**Selecting crystals of space group Cm by their band gap: a worked example**

Which of 12 crystals of space group Cm has a band gap of 1.40 eV, within 0.06 eV? The band gap is calculated for one candidate at a time with PBE+D3(BJ) in VASP. The structures used here are not relaxed with the same method. They were relaxed earlier with PBE.

Below, the candidates are listed together with their mean atomic mass, which is known beforehand.

```
candidate,mean atomic mass (u)
GaAlN2,31.2
Ag4GeCS6,59.0
Na4GeCS6,30.7
Sn4Se5S3,80.5
BaSrAl7Ga,48.4
Ge3Sn5C2,83.5
Si4GeC5,24.5
Zn3Cd5Te8,111.2
Ga2In3As2P3,72.7
MgZn2O3,33.8
Al2Ga2InAs2P3,55.1
Cd5Pb3Te8,137.8
```

Among crystals of space group Cm, a higher mean atomic mass mostly goes with a smaller band gap, as earlier results show. We use this to choose among the candidates.

1. First, Ga2In3As2P3 is calculated. The result is a band gap of 0.16 eV.
2. The value is short of the target, so a crystal with a lower mean atomic mass comes next. For Si4GeC5, with 24.5 u, the result is 1.42 eV.

This crystal meets the target of 1.40 eV within the tolerance. The search ends here, after two runs.